### Finding the biaxial strain in the (0001) plane at which CrS2 (CdI2 type) reaches a target mean nearest-neighbour distance

Here is how I found the biaxial strain in the (0001) plane at which CrS2 (CdI2 type) has a mean nearest-neighbour distance of 2.350 Å, to within 0.001 Å. All runs were done with rev-vdW-DF2 in VASP 6.6.1. Runs are possible only at -0.8, 0, +0.8 and +1.6 %, so that is the set of settings to choose from.

I started at 0 % and got 2.339 Å.

The value so far was too low, and since stretching a crystal usually moves its atoms apart, the next setting had to lie on the side that corrects this. I chose +0.8 %, which gave 2.344 Å.

Drawing a straight line through the last two results puts the target at roughly +1.76 %. The closest setting I could use was +1.6 %, and there the result was 2.350 Å.

Since this lies within the tolerance, the search was complete after three runs.

All of the runs described so far are listed below, from first to last.

\begin{tabular}{lr}
\hline
strain (\%) & mean nearest-neighbour distance (Å) \\
\hline
0 & 2.339 \\
0.8 & 2.344 \\
1.6 & 2.350 \\
\hline
\end{tabular}